The aim here is to find the pressure at which Co3NiSi8 (Pm-3m) has a volume per atom of 12.09 Å³, within 0.04 Å³. The calculations use PBEsol in Quantum ESPRESSO. We only have calculations at 0, 4, 8, 12 and 16 GPa, so those are the settings to choose from.

At 16 GPa, the first result is 11.68 Å³.

The value so far is too low. Since pressure lowers the volume per atom, the next setting to try is 8 GPa, which gives 12.08 Å³.

That result is within the tolerance, which ends the search.